We seek a crystal with a density of 7.453 g/cm³, within 0.200 g/cm³, among 9 crystals of space group P6_3/mmc. Each candidate is calculated in turn with PBE, using GPAW.

The mean atomic mass of each candidate needs no new calculation. It is given in the table below.

| candidate | mean atomic mass (u) |
|---|---|
| TiC | 29.9 |
| Ti3GeC2 | 40.0 |
| KAu2 | 144.3 |
| Al | 27.0 |
| Ag2CO3 | 46.0 |
| Na2S | 26.0 |
| NbP | 61.9 |
| CsCuI3 | 115.4 |
| Na2Pt | 80.4 |

Among crystals of space group P6_3/mmc, the mean atomic mass and the density mostly rise together, according to earlier results. The search uses this relation. Na2S is calculated first. The result is 2.078 g/cm³. Since the result is too low, a candidate with a higher mean atomic mass is chosen. CsCuI3 has a mean atomic mass of 115.4 u and gives 4.922 g/cm³. Too low a value calls for a higher mean atomic mass. The candidate KAu2, with 144.3 u, is calculated next and gives 10.061 g/cm³. The search ends without a match. The results so far and the rule that guided the search put the mean atomic mass of the wanted crystal between 115.4 u and 144.3 u. None of the untried candidates falls in that range. The closest result was that of CsCuI3, at 4.922 g/cm³.